For Fe2Ni3 (R-3m), we want to find the share of Ni replaced by Mn at which the lattice parameter c comes to 30.990 Å, within 0.005 Å. We answer this with calculations using PBE in the unnamed code. To answer this, we work with a short list of settings: 0, 4.76, 8.33 and 16.67 %. No other settings can be used for the runs.

Our first calculation is at 16.67 %, and the result is 31.093 Å. A value that is too high at an extreme setting narrows the search a good deal: only the settings on one side are left. Following this, we move on to 8.33 %. The calculation gives 31.082 Å. The value moved toward the target without reaching it. The next run goes further, to 0 %, and gives 30.988 Å. This is within the tolerance, so we stop. In total the search needed three runs.